The target is a maximum atomic spin moment of 2.28 μB, within 0.10 μB. There are 10 crystals that contain cobalt to choose from. Candidates are calculated one by one, using PBE in VASP.

Earlier calculations give the density of states near the Fermi level of each candidate. The table lists them.

\begin{tabular}{lr}
\hline
candidate & DOS within 0.2 eV of the Fermi level (states/eV per atom) \\
\hline
Co3Ni2Ag (P-3m1) & 1.2 \\
MnCoNiSi (F-43m) & 0.9 \\
Co3Ir (R-3m) & 1.3 \\
AlCoCu2 (Cmmm) & 0.6 \\
MnCoPdPt (P4mm) & 1.3 \\
MnFe2Co2 (Fmmm) & 1.4 \\
FeCo2Pt2 (I4/mmm) & 0.9 \\
Co3Si2SeS (R3m) & 0.5 \\
Co2Ru4WMo (P-6m2) & 1.1 \\
TiAlCoAg (P4mm) & 0.8 \\
\hline
\end{tabular}

Earlier results cover crystals that contain cobalt. In them, the maximum atomic spin moment is mostly larger where the density of states near the Fermi level is higher. This helps decide which candidate to try. First comes Co3Si2SeS. Its result is 0.25 μB. This lies below the target. A higher density of states near the Fermi level should help. Co2Ru4WMo is taken next, with a density of states near the Fermi level of 1.1 states/eV per atom. The result is 1.35 μB. The value is too low. The next crystal, MnFe2Co2, has a higher density of states near the Fermi level: 1.4 states/eV per atom. It gives 2.33 μB. This crystal meets the target of 2.28 μB. The search is complete.